For LaAlO3 (cubic perovskite), the strain along [110] under uniaxial stress is varied until the volume per atom comes to 10.923 Å³ within 0.010 Å³, with each run calculated by r2SCAN in the unnamed plane-wave code. For now, the runs are limited to the settings 0, +1, +2 and +3 %.

The first run, at +3 %, gives 11.054 Å³. The value so far is too high. Because stretching a crystal usually gives it more volume, the next run uses +2 %, which gives 10.989 Å³.

A straight line through the last two runs reaches the target at about +1.0 %. The nearest available setting is +1 %, which gives 10.925 Å³. This lies within the tolerance, so the search ends here.